# Crystals with the rock-salt structure screened for a target band gap

Which of 10 crystals with the rock-salt structure has a band gap of 3.35 eV, within 0.20 eV? To answer this, the band gap was calculated for one candidate at a time with G0W0@PBE in VASP. Prior to computing the properties, each structure was relaxed with PBE.

The table that follows gives the mean atomic mass of each candidate, known in advance.

| candidate | mean atomic mass (u) |
|---|---|
| SrSe | 83.30 |
| TlCl | 119.91 |
| MgO | 20.15 |
| AgCl | 71.66 |
| RbI | 106.18 |
| NaBr | 51.45 |
| TlI | 165.64 |
| CaO | 28.04 |
| GeTe | 100.11 |
| BeO | 12.51 |

Among crystals with the rock-salt structure, a higher mean atomic mass has mostly gone with a smaller band gap in earlier results, and the choice of candidates follows this trend. To begin, BeO is taken, giving a band gap of 10.70 eV. Too high. A crystal with a higher mean atomic mass is chosen, TlCl (119.91 u), and gives 3.94 eV. The value lies above the target. The search therefore moves to TlI, whose mean atomic mass of 165.64 u is higher, and obtains 3.32 eV. For TlI, the value of 3.32 eV agrees with 3.35 eV within the tolerance.